Target Debye temperature among crystals of space group P-6m2

Which of 11 crystals of space group P-6m2 has a Debye temperature of 550.64 K, to within 10.00 K? Calculations with PET-OMat-S in UPET 0.3.1, one candidate at a time, answer this. From previous calculations, the volume per atom of each candidate is as follows.

```json
[
  {"candidate": "TiZnIn2N4", "volume per atom (Å³)": 13.64},
  {"candidate": "NbMo3N4", "volume per atom (Å³)": 10.30},
  {"candidate": "CuAuSn2", "volume per atom (Å³)": 21.60},
  {"candidate": "Co2CuAg", "volume per atom (Å³)": 13.00},
  {"candidate": "TaNi6W", "volume per atom (Å³)": 12.07},
  {"candidate": "Ta3WN4", "volume per atom (Å³)": 10.82},
  {"candidate": "ZrTiInC", "volume per atom (Å³)": 16.92},
  {"candidate": "InNi4Ge", "volume per atom (Å³)": 12.94},
  {"candidate": "LiGd2ZnIn2", "volume per atom (Å³)": 23.92},
  {"candidate": "LaZnAg", "volume per atom (Å³)": 23.90},
  {"candidate": "ZnCo4Pb", "volume per atom (Å³)": 13.59}
]
```

In earlier work on crystals of space group P-6m2, the Debye temperature has generally been lower where the volume per atom is larger, so we pick candidates with that in mind.

The search begins with LiGd2ZnIn2, giving 220.66 K. The result is too low. Choosing a smaller volume per atom, we take TiZnIn2N4, whose volume per atom is 13.64 Å³, and get 398.26 K. The value falls short of the target, which points to a smaller volume per atom. The next candidate is Ta3WN4, with 10.82 Å³, giving 550.13 K. That matches the target of 550.64 K, and the search stops after three runs.